The aim is to find, among 14 crystals that contain chromium, one with a band gap of 5.956 eV (tolerance 0.200 eV). Each candidate is calculated in turn with HSE06 in VASP. All calculations use structures relaxed previously with PBEsol. The mean atomic mass of each candidate is already known:

| candidate | mean atomic mass (u) |
|---|---|
| CrCdO2 (P2_1/m) | 49.1 |
| CrAuO2 (C2/m) | 70.2 |
| YCrO3 (Pnma) | 37.8 |
| Cr12CdHgGe2 (Fm-3) | 67.6 |
| ZnCr2S4 (spinel) | 42.5 |
| ZnCr2Se4 (spinel) | 69.3 |
| CrN (rock salt) | 33.0 |
| K3Cr2CuO8 (P-3m1) | 29.5 |
| CaLiCrF6 (P-31c) | 23.7 |
| KCr3O8 (C2/m) | 26.9 |
| CrCuTeSe (P3m1) | 80.5 |
| TiNbCrN3 (P3m1) | 39.1 |
| ZnCr4CuSe8 (F-43m) | 69.2 |
| LiCr4BiO8 (I-4m2) | 39.4 |

For crystals that contain chromium, previous results show a trend: higher mean atomic mass, mostly smaller band gap. The choice of candidates follows it. The calculated band gap of ZnCr2S4, the first candidate, is 1.532 eV. Too low. Moving to a lower mean atomic mass, I ran CaLiCrF6 (mean atomic mass 23.7 u) and got 6.027 eV. This crystal meets the target within the tolerance. Total: two runs.